## Selection of a crystal with a target formation energy from crystals that contain sodium

Among 13 crystals that contain sodium, the one with a formation energy of -2.11 eV/atom, within 0.10 eV/atom, was sought. The formation energy was calculated for one candidate at a time with SevenNet-l3i5 in SevenNet.

Values of the volume per atom, obtained in earlier calculations, are available for all candidates and are listed below.

| candidate | structure | volume per atom (Å³) |
|---|---|---|
| Na2HIO | Pnma | 25.22 |
| NaEuZn2 | P4/mmm | 25.26 |
| Na3HF2 | C2/m | 13.06 |
| NaTi2O3 | P-3m1 | 10.40 |
| Na3Ga2Tl3N6 | P-6 | 16.20 |
| Na4CaCS | P-6m2 | 21.59 |
| NaAu2N | P4/mmm | 21.24 |
| NaBiO2 | C2/c | 15.98 |
| NaTa3O8 | Pmmn | 14.78 |
| NaLiY2Se4 | Cm | 24.70 |
| NaYGe2O6 | P4/mmm | 10.76 |
| Na3AsS4 | P-43m | 41.84 |
| NaCdO2 | R-3m | 13.40 |

The selection was guided by earlier results for crystals that contain sodium, in which a larger volume per atom is mostly accompanied by a higher formation energy.

First, Na3AsS4 was calculated, yielding a formation energy of -0.74 eV/atom. A crystal with a smaller volume per atom was needed after this high value, and NaEuZn2, at 25.26 Å³, was calculated, giving -0.06 eV/atom. For NaEuZn2, the value departed from the target, showing that the volume per atom is not all that matters. The search went on. As the value exceeded the target, NaTi2O3, whose volume per atom is smaller at 10.40 Å³, was calculated next and gave -2.45 eV/atom. According to a linear estimate, a volume per atom of about 12.51 Å³ is required. The nearest candidate left is Na3HF2, at 13.06 Å³, which gave -1.88 eV/atom. The two most recent results, joined by a straight line, point to a volume per atom of roughly 11.99 Å³. NaYGe2O6, with 10.76 Å³, is the nearest remaining candidate, and its calculation gave -2.07 eV/atom. With this, the sought crystal was found after five runs in total.